For Ir (fcc), the aim is a shear modulus of 68 GPa, within 3 GPa, and the quantity to be varied is the share of Ir replaced by Cu. The calculations were carried out at the PBEsol level in VASP. Calculations are, however, available only at 0, 25, 50, 75 and 100 %, so the answer must be drawn from these settings alone.

A first calculation at 25 % produces 127 GPa. As the value is above the target and the direction is not yet known, a second point is taken at 50 %, giving 83 GPa.

Continuing in the same direction to 75 %, one obtains 66 GPa. The target of 68 GPa is thereby met to within the tolerance, and the search stops here. Interpolation indicates that exactly 68 GPa lies at about 72.1 %.